## Band gap of SiO2 (P6_3/mmc) as a function of share of Si replaced by Ge

This search uses LDA in Quantum ESPRESSO 7.5 to find out at which share of Si replaced by Ge the band gap of SiO2 (P6_3/mmc) comes to 4.5 eV, within 0.1 eV. Before these calculations, the crystal structures were relaxed with PBEsol. Runs can be done only at 0, 25, 50, 75 and 100 %, and at no other settings.

First up is 75 %, giving 3.0 eV.

This is too low, and the right direction is not yet known. At 100 %, the second run gives 2.4 eV.

That step went the wrong way. At 50 %, on the other side, the result is 3.9 eV.

Drawing a straight line through the last two results puts the target near 30 %. We run the nearest available setting, 25 %, and get 4.4 eV.

This result is within tolerance, and the search is done.